Among 9 crystals that contain selenium, a crystal with an elastic constant C33 of 91.8 GPa, to within 3.0 GPa, was sought. Candidates were calculated one after another with PBEsol, using the unnamed plane-wave code. Earlier calculations had already provided the volume per atom for each candidate, as shown below.

```
candidate    structure  volume per atom (Å³)
BeCd2Se3          P3m1                  24.2
Zn2SeS           P-4m2                  20.7
WPbSe4          I4_1/a                  27.9
LiIn2BiSe2       I-4m2                  29.4
MgAg2SnSe4       I-42m                  26.8
Zn5CdTe3Se3       P3m1                  26.0
Cd4SeS3           P3m1                  25.5
Sr3SeS2          P-3m1                  27.6
Hg4SeS3           P3m1                  26.2
```

Earlier results for crystals that contain selenium showed that those with a larger volume per atom mostly had a lower elastic constant C33, and this guided the choice of candidates.

For MgAg2SnSe4, the first candidate, the calculated elastic constant C33 was 63.8 GPa. The value lay below the target, so the search moved to a smaller volume per atom. For BeCd2Se3, with 24.2 Å³, the calculation gave 117.0 GPa. A linear estimate based on the last two results gave a volume per atom of about 25.4 Å³. The candidate Cd4SeS3, with 25.5 Å³, was closest and resulted in 92.5 GPa. The value agreed with the target of 91.8 GPa, so this crystal was taken as the one sought.